**Tuning the band gap of Si3GeO8 (Cmmm) by biaxial strain in the (001) plane**

The study seeks the biaxial strain in the (001) plane at which Si3GeO8 (Cmmm) has a band gap of 3.39 eV, within 0.01 eV. We run PBEsol in SIESTA 5.4.2 to find it. Runs are available at -0.5, 0, +0.5 and +1 % and at no other setting.

Our first run uses +1 % and returns 3.33 eV.

With the first run at an end setting already too low, the search continues in the one direction left open. It tries 0 % and obtains 3.45 eV.

Drawing a straight line through the last two results places the target near +0.50 %. We take +0.5 %, the nearest setting we can use, and obtain 3.39 eV.

This falls inside the tolerance, and no further run is needed.